A crystal with a longitudinal speed of sound of 4.412 km/s, to within 0.100 km/s, is to be found among 10 crystals of space group Pm. Each candidate is calculated in turn with MACE-MPA-0 in MACE. The mean atomic mass of each candidate is already known and is listed below.

```
candidate      mean atomic mass (u)
CoNi3Si2Ge2                      55
ZrSi3GeSnN8                      34
YAl2GaN4                         34
MgCdSn2O4                        55
Cd3Ni2AgPtSn3                   111
Pd4SiGe3                         84
Ta3Nb3C5N                        75
Zn3HgTe2Se2                     101
Al5InP4N2                        33
Hf3Ge3N8                         62
```

Among crystals of space group Pm, a higher mean atomic mass has mostly been found together with a lower longitudinal speed of sound in earlier results, and the selection was guided accordingly.

The search begins with ZrSi3GeSnN8, which gives 6.123 km/s. Since the value is too high, a candidate with a higher mean atomic mass is chosen. Hf3Ge3N8 (62 u) gives 4.389 km/s. The target 4.412 km/s is thereby met, so this crystal was taken as the one looked for.